**Finding the pressure that gives MnNi (Amm2) a chosen mean nearest-neighbour distance**

The question here is at which pressure the mean nearest-neighbour distance of MnNi (Amm2) reaches 2.457 Å, to within 0.003 Å. We answer it with rev-vdW-DF2 calculations in VASP. The available settings are 0, 5, 10 and 15 GPa. Any answer therefore has to be one of these values.

We begin at 0 GPa and obtain 2.477 Å. The result so far is too high. Since pressure usually brings the atoms closer together, the next setting should lie on the side that corrects this, so we ran 5 GPa, which gave 2.457 Å. That is close enough to the target of 2.457 Å, and no further runs were needed. In total the search took two runs.